The electron mean free path at 300 K of HfB2 (P6/mmm) as a function of shear strain between [1-100] and [11-20]

At which shear strain between [1-100] and [11-20] does the electron mean free path at 300 K of HfB2 (P6/mmm) come to 48.7 nm, within 0.1 nm? We answer this with calculations using PBEsol in the unnamed plane-wave code. The settings available for the runs were 0, +1.5, +3 and +4.5 %, and no others.

The search begins at 0 %, with a result of 49.2 nm. Because the starting setting was already at the edge of the range, a result that is too high leaves the search with only one direction to move in. Trying +1.5 % next gives 48.7 nm. The result is within the tolerance, so the search is complete after two runs in total.